Which strain along [100] under uniaxial stress gives Bi2SeO2 (I4/mmm) a density of 9.74 g/cm³, within 0.01 g/cm³? We answer this with LDA calculations in CP2K. Here the calculation accepts only a few settings, namely -1.5, -0.75, 0, +0.75 and +1.5 %.

We start with 0 % and obtain 9.69 g/cm³. So far the result is too low. We know that stretching a crystal usually lowers its density. This points us to -1.5 %, and the run there gives 9.74 g/cm³. This is within the tolerance, so the search stops here.